Here is the search for a Debye temperature of 572.04 K, within 10.00 K, among 12 crystals that contain aluminium. The Debye temperature was calculated for one candidate at a time, with MACE-MPA-0 in MACE.

From earlier calculations, the mean nearest-neighbour distance of each candidate is as follows:

| candidate | structure | mean nearest-neighbour distance (Å) |
|---|---|---|
| Al4GaInN6 | Cm | 1.9228 |
| Al3GaIn2N6 | P1 | 1.9531 |
| Al2CoNi | Heusler | 2.4846 |
| Al2Cu | antifluorite | 2.5059 |
| ScAlIn2O6 | P-6m2 | 2.0199 |
| YAl6GaN8 | C2/m | 2.0099 |
| Al2Ga4Sb3P3 | Cm | 2.4623 |
| La4AlCuO8 | C2/m | 2.0996 |
| Y3AlN4 | R-3m | 2.3406 |
| AlFe6SnC2 | Fm-3m | 2.0652 |
| Al2CuAg | P4/mmm | 2.6575 |
| CaLaAl2O6 | Fm-3m | 2.0531 |

Earlier results for crystals that contain aluminium show that those with a larger mean nearest-neighbour distance mostly have a lower Debye temperature, and I used that to guide the choice.

1. First up was La4AlCuO8, at 383.45 K.
2. Too low, so I moved to a crystal with a smaller mean nearest-neighbour distance, namely Al4GaInN6 (1.9228 Å), which gave 685.83 K.
3. Fitting a straight line to the last two results gives a mean nearest-neighbour distance of 1.9893 Å or so for the target. Among the rest, YAl6GaN8 is closest at 2.0099 Å, and its value came to 835.25 K.
4. With YAl6GaN8 the search went backwards, despite the rule of thumb, so the mean nearest-neighbour distance evidently isn't everything. With the result too high, I turned to AlFe6SnC2, which has a larger mean nearest-neighbour distance (2.0652 Å), and obtained 565.36 K.

This crystal fits the target, so no further candidates needed checking.